Our question is at what pressure the density of Ti3VO8 (P-4m2) reaches 3.88 g/cm³, allowing a tolerance of 0.01 g/cm³. To answer it, we run calculations with PET-OMat-S in UPET. Only 0, 2.5, 5 and 7.5 GPa are available as settings for the runs, and any answer must be chosen from among them.

At 0 GPa, the starting point of the search, the result is 3.82 g/cm³.
Because the current value is too low, we need to push it the other way. Here a basic physical fact helps: pressure raises the density. Following it, we choose 2.5 GPa and obtain 3.88 g/cm³.
The result lies within the tolerance, which means the search is finished. Reaching 3.88 g/cm³ took two runs.